## Target density among crystals of space group Amm2

The search covers 12 crystals of space group Amm2 and looks for a density of 6.01 g/cm³ within 0.20 g/cm³. Each candidate is calculated in turn with PBE in the unnamed plane-wave code.

The mean atomic mass is available for all candidates beforehand:

| candidate | mean atomic mass (u) |
|---|---|
| Ge3I | 86 |
| PbTeS4 | 77 |
| BaNaMg6 | 38 |
| Ga2BAs3 | 63 |
| In3Sb2As | 110 |
| TiMoSi4 | 43 |
| KYMg6 | 34 |
| Al3Bi2O | 86 |
| SiGeS3 | 39 |
| SrMg6Si | 33 |
| TiSi | 38 |
| Al3Si2I | 44 |

The choice is guided by earlier results for crystals of space group Amm2: a higher mean atomic mass there mostly comes with a higher density.

1. The first candidate is Ge3I, with a density of 4.92 g/cm³.
2. Too low. A candidate with a higher mean atomic mass is next, In3Sb2As (110 u), which gives 6.08 g/cm³.

The crystal therefore meets the target 6.01 g/cm³, which completes the search.